### Controlling the minimum direct gap of ZrGePb2O6 (Amm2) with the biaxial strain in the (100) plane: a worked exercise

Problem: at which biaxial strain in the (100) plane does the minimum direct gap of ZrGePb2O6 (Amm2) reach 2.10 eV, within 0.02 eV? We answer this with calculations using PBE in the unnamed plane-wave code. The calculations are limited to the settings -3.6, -2.4, -1.2 and 0 %.

Step 1: run at 0 %. The value is 2.55 eV. The first setting lies at the end of the range. Its value is too high. So the search continues on the one side that is left, with -2.4 %. This gives 2.27 eV. The linear estimate is -3.9 %. Of the available settings, -3.6 % is nearest. It yields 2.09 eV. This lies within the tolerance, so we are done.

The table that follows repeats each run described above. The runs are given in the order in which they were made.

| strain (%) | minimum direct gap (eV) |
|---|---|
| 0 | 2.55 |
| -2.4 | 2.27 |
| -3.6 | 2.09 |